ZrSnPb2O6 (Pmm2): strain normal to the plane against biaxial strain in the (001) plane

For ZrSnPb2O6 (Pmm2), the strain normal to the plane is to be brought to -0.9 % within 0.1 % by choosing the biaxial strain in the (001) plane. Runs use PBE in VASP 6.6.1. The choice is restricted to -1, -0.5, +0.5 and +1 %.

At -1 %, the first calculation gives 1.2 %. -0.5 % is tried next because the value so far is too high and a crystal that is stretched in a plane usually gets thinner across it. The result is 0.6 %. The step was in the right direction but fell short. A run at +1 % gives -0.9 %. This lies close enough to the target of -0.9 %, and the search stops after three runs.